Problem: at which thickness of a film with (11-20) faces does the density of states near the Fermi level of ZrHfN2 (P-6m2) reach 0.63 states/eV per atom, to within 0.01 states/eV per atom? This is answered by calculations with vdW-DF-C09 in SIESTA 5.4.2. The crystal structures had previously been relaxed with PBEsol. The available settings are 4.7, 6.3, 7.9 and 9.4 Å. Runs cannot be performed anywhere else.

The first run, at 6.3 Å, gives 0.56 states/eV per atom. Too low, but the direction cannot be judged from one point. A second run at 9.4 Å gives 0.50 states/eV per atom.

The last step went the wrong way, so we go to 4.7 Å, on the other side. It gives 0.63 states/eV per atom. That lies within the tolerance, and the search is complete after three runs.